## Finding the biaxial strain in the (001) plane that gives In2SeS (Pmn2_1) a chosen strain normal to the plane

The question is which biaxial strain in the (001) plane gives In2SeS (Pmn2_1) a strain normal to the plane of -0.257 %, with a tolerance of 0.050 %. Runs with r2SCAN in VASP settle it. We can run the calculation only at -1.6, -0.8, +0.8 and +1.6 %.

The first run, at +1.6 %, gives -0.479 %. The value so far is too low. Since a crystal that is stretched in a plane usually gets thinner across it, the next run moves to +0.8 %, which gives -0.248 %. With this value inside the tolerance, the search stops. It takes two runs in all. The runs, interpolated, give -0.257 % exactly at about +0.831 %.